### A target Debye temperature among crystals of space group Cm

Let's find which of 11 crystals of space group Cm reaches a Debye temperature of 573 K, within 20 K. The Debye temperature of each candidate comes from PET-OMat-S+D3(BJ) in UPET, one at a time. Each candidate's volume per atom is already known from earlier calculations, and the table shows them.

```
candidate       volume per atom (Å³)
MnCdTe2                       32.493
MnZnTe2                       29.389
MgZn2Al3Sb3Te3                29.419
Al2GaIn2N5                    12.529
In4BSb3As2                    28.403
AlGaInN3                      12.400
CsRbK2Se6                     32.421
Ga2In2Sb3As                   30.191
Al6SbAs3P2                    22.816
MnHgTe2                       32.444
Al5Ga3Sb3As5                  25.093
```

Among crystals of space group Cm, a larger volume per atom has mostly gone with a lower Debye temperature in earlier results, so we can use the volume per atom as a guide. We start with MnHgTe2, and its Debye temperature comes out at 134 K. We're under the target, so the next candidate should have a smaller volume per atom. AlGaInN3 has 12.400 Å³, and it comes out at 560 K. This is close enough to the target of 573 K, so the search can stop with this crystal.